With PBEsol in the unnamed plane-wave code, 11 barium-doped crystals are calculated one at a time until a substitution energy within 0.300 eV of -2.390 eV is found.

The change in volume per atom of each candidate is known from earlier calculations and is listed below.

| candidate | crystal structure | defect | change in volume (%) |
|---|---|---|---|
| LaTaO4 | Cmc2_1 | Ba-doped, cell of 24 atoms | 1.46 |
| LaYO3 | R32 | Ba-doped, cell of 30 atoms | 2.69 |
| EuCd2As2 | P-3m1 | Ba-doped, cell of 30 atoms | 2.00 |
| KNbO3 | Amm2 | Ba-doped, cell of 30 atoms | -0.20 |
| CsAgF3 | I4/mcm | Ba-doped, cell of 30 atoms | -0.52 |
| CsMn2P2 | I4/mmm | Ba-doped, cell of 25 atoms | -3.76 |
| Hf3N4 | I-43d | Ba-doped, cell of 28 atoms | 6.73 |
| SrSiO3 | cubic perovskite | Ba-doped, cell of 40 atoms | 1.34 |
| K2Ag8Te3Se3 | Pmm2 | Ba-doped, cell of 32 atoms | -0.12 |
| SrMoO4 | I4_1/a | Ba-doped, cell of 48 atoms | 1.73 |
| Y2O3 | Ia-3 | Ba-doped, cell of 40 atoms | 2.49 |

For barium-doped crystals, previous results show that the substitution energy is mostly higher where the change in volume per atom is larger. The next candidate is chosen with this in mind. Candidate 1: Ba-doped EuCd2As2. Result: 0.139 eV. Above target. Next: Ba-doped K2Ag8Te3Se3, smaller change in volume per atom (-0.12 %). Result: -1.992 eV. A straight line through the last two results puts the target at a change in volume per atom of about -0.52 %. Of the remaining candidates, Ba-doped CsAgF3 (-0.52 %) comes nearest, and it gives -3.767 eV. This is too low, so a crystal with a larger change in volume per atom is taken next: Ba-doped KNbO3, with -0.20 %. It gives -2.382 eV. This crystal meets the target of -2.390 eV, which concludes the search after four runs.